**Adjustment of strain along [010] under uniaxial stress to set the uniaxial stress of Cu4GeSnTe6 (Cm)**

Problem: find the strain along [010] under uniaxial stress at which the uniaxial stress of Cu4GeSnTe6 (Cm) reaches -0.72 GPa within 0.07 GPa. The uniaxial stress is calculated with r2SCAN in VASP 6.6.1. The set of permitted settings is restricted to -1, -0.5, +0.5 and +1 %.

A first calculation at +0.5 % returns 0.37 GPa. The current result is too high, and more stretching needs more tensile stress. The search therefore moves to -0.5 %. Result: -0.36 GPa. The linear estimate based on the last two runs is -0.99 %. At -1 %, the nearest setting available, the result is -0.72 GPa. The tolerance is met, and no further runs are needed. The search took three runs.

All runs described above are listed below in the order in which they were made.

| strain (%) | uniaxial stress (GPa) |
|---|---|
| 0.5 | 0.37 |
| -0.5 | -0.36 |
| -1 | -0.72 |